This entry seeks the strain along [001] under uniaxial stress at which Co2SiO4 (spinel) has a uniaxial stress of 2.089 GPa. A deviation of 0.400 GPa is accepted. The runs use rigid-ion Morse in LAMMPS 22 Jul 2025. Only the settings -2, -1, +1 and +2 % are available for runs.

Starting at −2 % gives a value of −4.324 GPa. The value so far is too low. It is known that more stretching needs more tensile stress. The next setting is chosen on the side this points to. That setting is −1 %. It gives −2.091 GPa.

By a linear estimate, the target lies near +0.9 %. The next run uses +1 %, which is nearest. It gives 1.919 GPa. The result matches the target of 2.089 GPa within the tolerance. The search stops after three runs.